Which of 10 crystals that contain potassium has a Young's modulus of 130 GPa, within 10 GPa? To answer this, the Young's modulus is calculated candidate by candidate at the r2SCAN+rVV10 level using VASP 6.6.1. The volume per atom of each candidate, known from earlier calculations, is listed below.

```
candidate,structure,volume per atom (Å³)
KCdCl3,cubic perovskite,27.53
KTaS3,cubic perovskite,22.52
KTaO3,cubic perovskite,12.68
KMgF3,cubic perovskite,12.35
KTaSe3,cubic perovskite,26.02
KCoF3,cubic perovskite,12.96
KCdF3,cubic perovskite,16.80
KNiF3,cubic perovskite,12.68
KMnBi,P4/nmm,30.60
KNbO3,cubic perovskite,12.68
```

Among crystals that contain potassium, previous calculations show that a larger volume per atom generally accompanies a lower Young's modulus. The selection is informed by this correlation.

KCdCl3 is calculated first and gives 41 GPa.

With the value too low, a smaller volume per atom is sought, and KTaS3 (22.52 Å³) is selected. It returns 126 GPa.

This crystal thus satisfies the target, and the search ends after two runs in total.